# Search among crystals of space group P4/mmm for a crystal with a given maximum zone-centre phonon frequency without LO shift

I want to find, among 16 crystals of space group P4/mmm, one with a maximum zone-centre phonon frequency without LO shift of 795.84 cm⁻¹, within 20.00 cm⁻¹. I compute the candidates one after another with SevenNet-l3i5 in SevenNet.

The table lists the known mean atomic mass of each candidate.

\begin{tabular}{lr}
\hline
candidate & mean atomic mass (u) \\
\hline
MgAlHC & 16.1 \\
CuRu3 & 91.7 \\
La2AlRuO6 & 50.2 \\
La2ZrNiO6 & 52.4 \\
HfVN2 & 64.4 \\
Sr2SnPbO6 & 59.7 \\
LuYAl2O6 & 41.4 \\
ZrSiGe2O6 & 36.1 \\
TiTaMo6 & 100.6 \\
Ni3RuSi8 & 41.8 \\
Sc2AlRuO6 & 31.4 \\
TaAlSn2O6 & 54.1 \\
Ba2TiRuO6 & 52.0 \\
AlNiBi2O6 & 60.0 \\
ReMoO6 & 47.3 \\
CoNi6Pt & 75.8 \\
\hline
\end{tabular}

Earlier results for crystals of space group P4/mmm show that those with a higher mean atomic mass mostly have a lower maximum zone-centre phonon frequency without LO shift. I use this to guide the choice of the next candidate. My first calculation is for TaAlSn2O6. It gives 720.59 cm⁻¹. The last value is too low. I continue with ReMoO6, whose mean atomic mass of 47.3 u is lower, and get 798.25 cm⁻¹. The result is close enough to 795.84 cm⁻¹, so this crystal is my answer.